In this example we had 9 crystals of space group R3m and wanted to find one with an elastic constant C13 of 49.16 GPa, within 4.00 GPa. We calculated the elastic constant C13 with PET-OMAD-S in UPET, one candidate at a time. For each candidate, the mean nearest-neighbour distance was available from earlier calculations, and we gathered these values into the table below.

```
candidate    mean nearest-neighbour distance (Å)
Hf2Ti2C3N                                  2.198
ZnGeSeC                                    2.116
Zn3BeCd3Se7                                2.437
AlGaBiAs                                   2.540
HfTiN2                                     2.013
InB3Sb4                                    2.355
In3BP4                                     2.328
Ga4In3As7                                  2.499
MgReAs2                                    2.421
```

Among crystals of space group R3m, a larger mean nearest-neighbour distance had mostly gone together with a lower elastic constant C13 in earlier results. This pattern helped us decide which candidate to try.

The first candidate was Zn3BeCd3Se7, and its elastic constant C13 came out as 38.68 GPa. Too low. We moved to a crystal with a smaller mean nearest-neighbour distance and chose MgReAs2, at 2.421 Å. Its result was 43.30 GPa. The result was below the target. We therefore picked InB3Sb4, with a smaller mean nearest-neighbour distance of 2.355 Å, and got 42.76 GPa. Here the rule of thumb failed: the result for InB3Sb4 was further from the target than before. Other things besides the mean nearest-neighbour distance played a part, so we went on. Since the value was too low, the next candidate needed a smaller mean nearest-neighbour distance. We took In3BP4 (2.328 Å), which gave 47.12 GPa. Its result fell within the tolerance of the target, and we ended the search after four runs.